The pressure is varied until the Fermi velocity of Pt (fcc) lies within 0.02 ×10⁵ m/s of 4.60 ×10⁵ m/s. The Fermi velocity is obtained with AM05 in Quantum ESPRESSO 7.5. Only the settings 0, 5, 10 and 15 GPa are available for calculation.

The first run, at 0 GPa, gives 4.36 ×10⁵ m/s.

At the starting setting, which lies at one end of the range, the value came out too low. All remaining candidates lie on one side of this setting. Of these, 5 GPa was run next. Its result is 4.47 ×10⁵ m/s.

Drawing a straight line through the last two runs gives about 10.9 GPa. At 10 GPa, the nearest available setting, the result is 4.57 ×10⁵ m/s.

The change was in the right direction but too small. A run further on, at 15 GPa, gives 4.66 ×10⁵ m/s.

The settings 10 GPa and 15 GPa are neighbours among those available. The target of 4.60 ×10⁵ m/s lies between their results. Neither result is within the tolerance. The closer one comes from 10 GPa, with 4.57 ×10⁵ m/s. A straight line between the two results reaches the target at about 11.7 GPa.